**Searching crystals that contain aluminium for a target Debye temperature**

MACE-MPA-0 calculations in MACE 0.3.16, one candidate at a time, are used to find which of 14 crystals that contain aluminium has a Debye temperature of 317.5 K to within 20.0 K.

The mean atomic mass is already known for every candidate:

\begin{tabular}{lr}
\hline
candidate & mean atomic mass (u) \\
\hline
AlSe (rock salt) & 52.98 \\
NbAl2Ni (Heusler) & 51.39 \\
Al3Co (Imm2) & 34.97 \\
Al2In2Sb2PN (P3m1) & 71.51 \\
AlGaAu (P4mm) & 97.89 \\
Ti3Al8Mo (Amm2) & 37.95 \\
Sc2AlSi2 (Immm) & 34.61 \\
YAlInN3 (P3m1) & 45.45 \\
BeAlGaO4 (P2\_1/m) & 24.24 \\
ScAl2GaN4 (P-42m) & 28.08 \\
AlB2PN2 (I-4m2) & 17.93 \\
AlRu (NiAs type) & 64.03 \\
Al2Ga3InSb6 (P3m1) & 92.38 \\
V2Zn5Al (C222) & 56.97 \\
\hline
\end{tabular}

For crystals that contain aluminium, earlier results link mean atomic mass and Debye temperature: where the mean atomic mass is higher, the Debye temperature is mostly lower. This sets the order of the search.

Run 1, AlGaAu: 141.9 K.

Below target. Next is Al2In2Sb2PN, with a lower mean atomic mass of 71.51 u: 242.4 K.

Drawing a straight line through the last two results gives about 51.80 u for the mean atomic mass. Of those left, NbAl2Ni (51.39 u) is nearest: 348.1 K.

Linear estimate: target near mean atomic mass 57.21 u. V2Zn5Al, at 56.97 u, is closest among those left and gives 319.3 K.

That is within the tolerance around the target of 317.5 K, so this crystal is the answer. The search took four runs.